### Searching crystals that contain bismuth for a crystal with a chosen effective electron mass

Which of 14 crystals that contain bismuth has an effective electron mass of 0.25 mₑ, within 0.05 mₑ? To find out, the effective electron mass is calculated with SCAN in VASP 6.6.1, one candidate at a time. All values refer to crystal structures that were relaxed beforehand with PBE. For every candidate, the band gap is known from previous calculations, as the following table shows.

```
candidate          band gap (eV)
CaSnBi2O6 (R-3)              3.0
Bi2Te3 (Pnma)                0.6
Mg6BiSbAs2 (Fmm2)            0.4
LiBiO3 (R-3)                 1.4
Bi2S3 (Pnma)                 1.5
Ca2Bi2O5 (P2_1/c)            2.2
BiSbTe3 (Pmc2_1)             0.4
LaAl2BiO6 (P-3m1)            2.5
AlBi3O6 (Cm)                 1.6
AlFe2BiO6 (R3)               1.3
NaZr2BiO6 (Fm-3m)            1.0
Au2BiAsO8 (C2)               1.3
LuAl2BiO6 (R3)               3.3
Ca2Mg4Bi3As (Cm)             0.7
```

In earlier calculations on crystals that contain bismuth, a larger band gap has mostly been accompanied by a larger effective electron mass, which gives the search a sensible direction.

The first candidate is Bi2Te3, and its effective electron mass comes out at 0.19 mₑ. Since the value is below the target, the search moves to a crystal with a larger band gap, namely Ca2Mg4Bi3As (0.7 eV), which gives 0.07 mₑ. Contrary to the rule of thumb, Ca2Mg4Bi3As lands further from the target, a reminder that the band gap does not tell the whole story. The search continues from here. Being too low, the result points towards a larger band gap, so NaZr2BiO6 is tried next. Its band gap is 1.0 eV, and it yields 0.26 mₑ. The search ends with NaZr2BiO6, which gives 0.26 mₑ, close enough to 0.25 mₑ, after three runs in all.